We look for the pressure at which the density of Zn3CdSe2S2 (P3m1) reaches 5.18 g/cm³ within 0.02 g/cm³, and answer this with Stillinger-Weber calculations in LAMMPS. Only the settings 0, 2, 4, 6 and 8 GPa are open to calculation.

We start at 0 GPa and obtain 4.92 g/cm³. The current result is too low. It is known that pressure raises the density. The search accordingly steps to 4 GPa, where the value becomes 5.17 g/cm³. This lies within the tolerance of the target, so the search ends.